# Mean nearest-neighbour distance of Cu3Au (Cu3Au type) as a function of thickness of a film with (111) faces

The mean nearest-neighbour distance of Cu3Au (Cu3Au type) was to be brought to 2.6325 Å, within 0.0020 Å, by choice of the thickness of a film with (111) faces. The runs used MACE-MPA-0 in MACE. No runs were possible between or beyond the listed settings, which were 4.4, 6.6, 8.7 and 10.9 Å.

The run at 4.4 Å came first and gave 2.5874 Å. With the first run already at the end of the available settings and its result too low, only one side was left to search. The run at 6.6 Å followed and gave 2.6141 Å. The last step had gone the right way but not far enough, so the next run was made further on, at 8.7 Å. It gave 2.6215 Å. The step had helped but fell short, and a run further on at 10.9 Å gave 2.6312 Å. This was within the tolerance, and the search ended after four runs.